This entry tracks a search for the biaxial strain in the (001) plane that brings the density of SrTiO3 (I4/mcm) to 5.30 g/cm³, within 0.01 g/cm³, using PBEsol calculations in VASP. Calculations are available only at the following settings: -3, -2, -1 and 0 %.

At 0 %, the starting point, the result is 5.16 g/cm³. The value so far is too low. Since stretching a crystal usually lowers its density, the next setting to try is -1 %, which gives 5.23 g/cm³.

From the last two runs, a linear estimate places the target at about -2.0 %. At -2 %, the closest available setting, the result is 5.30 g/cm³. That meets the target within the tolerance, which ends the search after three runs.